### Searching among potassium vacancies for a given defect formation energy

This section seeks, among 14 potassium vacancies, a crystal whose defect formation energy equals 1.32 eV to within 0.10 eV, with each candidate calculated in turn using PET-OMat-S as implemented in UPET.

Previous calculations supply the outward shift of the neighbours of all candidates considered here, which are listed in the following table.

```
candidate  crystal structure                                                                            defect  mean outward shift of neighbours (Å)
CsKTl2O2                 P-1                                                       K vacancy, cell of 35 atoms                                  0.27
K3Ca2SbO6               Fddd                                         K vacancy (site 2 of 2), cell of 23 atoms                                  0.05
KNiPS4              P4_2/mnm                                                       K vacancy, cell of 27 atoms                                  0.03
KNaMg2As2               P4mm                                                       K vacancy, cell of 23 atoms                                 -0.09
K2NaCl3                P-3m1                                                       K vacancy, cell of 23 atoms                                  0.09
KScTeS                   R3m                                                       K vacancy, cell of 27 atoms                                  0.01
K2BaSi4                 Ima2                                        K vacancy (10-fold site), cell of 27 atoms                                 -0.08
K2SnAs2S6                P-3                                                       K vacancy, cell of 32 atoms                                 -0.07
KZnP                P6_3/mmc               K vacancy, −1% biaxial strain in the (0001) plane, cell of 23 atoms                                  0.01
K4Li2AsP                Amm2  K vacancy (site 2 of 2), −3% biaxial strain in the (001) plane, cell of 31 atoms                                 -0.13
RbKSn2O3                R-3m                                                       K vacancy, cell of 27 atoms                                  0.17
KPb2             cubic Laves                                                       K vacancy, cell of 23 atoms                                 -0.05
K2Te            antifluorite                                                       K vacancy, cell of 23 atoms                                  0.08
K2PdCl4               P4/mmm             K vacancy, +0.75% biaxial strain in the (001) plane, cell of 27 atoms                                  0.10
```

For potassium vacancies, earlier results indicate that a larger outward shift of the neighbours mostly comes with a higher defect formation energy. This relation is used to direct the search. Starting with the K vacancy in KNiPS4, the calculation gives a defect formation energy of 2.71 eV. With the value too high, the next choice is the K vacancy in KNaMg2As2, which has a smaller outward shift of the neighbours of -0.09 Å and gives 1.54 eV. A linear estimate based on the last two results suggests an outward shift of the neighbours of about -0.11 Å. Of the remaining crystals, the K vacancy in K4Li2AsP (-0.13 Å) lies nearest to this, and its result is 0.73 eV. After three runs, the search ends without a match. Taken together with the rule that guided the selection, the results so far place the wanted crystal at an outward shift of the neighbours between -0.13 Å and -0.09 Å, yet none of the candidates still untried falls within that interval. The closest result obtained was that of the K vacancy in KNaMg2As2, at 1.54 eV.